Target: a product of resistivity and mean free path of 14.701 ×10⁻¹⁶ Ω m² ± 0.060 ×10⁻¹⁶ Ω m² for PtTe2 (CdI2 type), by adjusting the pressure. Calculations: PBE+D3(BJ), VASP. Settings available for runs: 0, 1.5, 3 and 4.5 GPa. Intermediate values are not covered.

We start at 0 GPa and obtain 15.494 ×10⁻¹⁶ Ω m².

3 GPa is tried next and gives 14.701 ×10⁻¹⁶ Ω m². It was the only direction left, because the first run used an extreme setting and its value was too high. That meets the target of 14.701 ×10⁻¹⁶ Ω m²: at 3 GPa, the result is 14.701 ×10⁻¹⁶ Ω m², after two runs.